For CoPt3Si4 (Pm), the aim was to find the biaxial strain in the (001) plane at which the volume per atom came to 14.29 Å³, to within 0.01 Å³. This was done by calculations with r2SCAN, using VASP 6.6.1. Calculations could be performed at 0, +0.5, +1 and +1.5 %, and at these settings alone.

At 0 %, the first calculation yielded 14.12 Å³.

So far the result had been too low. It is known that stretching a crystal usually gives it more volume. The search therefore moved to +0.5 %, and this gave 14.21 Å³.

By a linear estimate through the last two points, the target lay at about +0.94 %. At +1 %, the nearest setting that could be used, the result was 14.29 Å³.

The result was therefore close enough to the target of 14.29 Å³, and no further runs were made.